# A target ionisation energy among films that contain selenium

Which of 12 films that contain selenium has an ionisation energy of 3.086 eV, to within 0.070 eV? The ionisation energy is calculated with PBEsol in VASP, one candidate at a time. Each candidate has a known mean nearest-neighbour distance from earlier calculations. They are as follows.

| candidate | crystal structure | film | mean nearest-neighbour distance (Å) |
|---|---|---|---|
| MgSe(11-20) | wurtzite | 6.3 Å | 2.518 |
| PdPtSe4(001) | P2_1/c | 11.8 Å | 2.386 |
| Mg6Te5Se(10-10) | P-3m1 | 7.1 Å | 2.660 |
| Zn6TeSe3S2(100) | C2 | 6.0 Å | 2.332 |
| K4SeC4S3N4(010) | – | 13 Å, Se at the surface | 1.722 |
| BiSbSe3(100) | Pnma | 11.6 Å | 2.711 |
| CdSe(110) | zinc blende | 10.8 Å | 2.600 |
| ScTlSe2(11-20) | R-3m | 5.9 Å | 2.735 |
| Rb2Se(111) | antifluorite | 4.6 Å | 3.448 |
| Mg3Se2S(10-10) | P-3m1 | 13.1 Å | 2.537 |
| Cd5SeS4(100) | Imm2 | 8.3 Å | 2.486 |
| MgZnSe2(11-20) | – | 8 Å, Se at the surface | 2.434 |

Earlier results for films that contain selenium show that those with a larger mean nearest-neighbour distance mostly have a lower ionisation energy. This guides the choice here, though the rule is drawn from films that contain selenium only.

1. For CdSe(110), the first candidate, the ionisation energy is 5.667 eV.
2. Since the value is too high, Rb2Se(111) is chosen for its larger mean nearest-neighbour distance of 3.448 Å. Its result is 3.051 eV.

Rb2Se(111) meets the target with 3.051 eV, after two runs.